We set out to find which of 14 crystals of space group P-1 has a volume per atom of 14.210 Å³, within 0.200 Å³, calculating the volume per atom with PBE in Quantum ESPRESSO for one candidate at a time.

For each candidate we already had the mean atomic mass, as shown in the following table.

| candidate | mean atomic mass (u) |
|---|---|
| Pb2B2O5 | 57.34 |
| MnAlO3 | 25.98 |
| ZnCdPt2F12 | 49.75 |
| HfSi2SnO8 | 40.11 |
| HfSiGeSnO8 | 43.83 |
| Zr2HfTiO8 | 44.73 |
| RuP4 | 44.99 |
| AlPbH2O2F3 | 36.13 |
| Sc8AlInN10 | 32.08 |
| Ca8SbAsP2I4 | 67.93 |
| Sr5Sb3O12 | 49.77 |
| MgZnO2 | 30.42 |
| Li2CuMo2O8 | 30.56 |
| MnP4 | 35.77 |

For crystals of space group P-1, previous results indicate that the volume per atom tends to be larger where the mean atomic mass is higher, and the choice of the next candidate followed this trend.

The search opened with Zr2HfTiO8, which gave 12.331 Å³. That was lower than wanted, so the search continued with ZnCdPt2F12, which has a higher mean atomic mass at 49.75 u. Its result was 14.155 Å³. That matches the target of 14.210 Å³, and the search was complete.